**Finding a crystal with a target ionisation energy among films that contain scandium**

Among 8 films that contain scandium, we search for one with an ionisation energy of 5.9 eV, within 0.1 eV, calculating each candidate in turn with PBE in CP2K.

Earlier calculations already give the band gap of each candidate, listed below.

| candidate | crystal structure | film | band gap (eV) |
|---|---|---|---|
| Sc3In2N5(010) | Immm | 9.2 Å | 1.276 |
| ScTlS2(11-20) | P6_3/mmc | 3.8 Å | 2.575 |
| Sc2GaN3(010) | Immm | 4.5 Å | 1.366 |
| MgScGaO4(11-20) | R3m | 6.7 Å | 3.090 |
| LaScO3(001) | Pnma | 11.4 Å | 3.640 |
| ScN(110) | rock salt | 12.8 Å | 0.228 |
| ScTaO4(001) | P2/c | 5.2 Å | 3.073 |
| YScN2(110) | P4/mmm | 4.7 Å | 0.407 |

Earlier data on films that contain scandium suggest that the band gap and the ionisation energy rise together: a larger band gap mostly comes with a higher ionisation energy. The choice of candidates follows this.

First up is Sc3In2N5(010), yielding 4.1 eV. To raise the value, we try ScTaO4(001), with a band gap of 3.073 eV, which is larger. It returns 6.9 eV. On a straight line, the target sits at a band gap around 2.431 eV. We pick ScTlS2(11-20), whose band gap of 2.575 eV comes closest, and obtain 5.9 eV. That matches the target of 5.9 eV, and the search ends after three runs.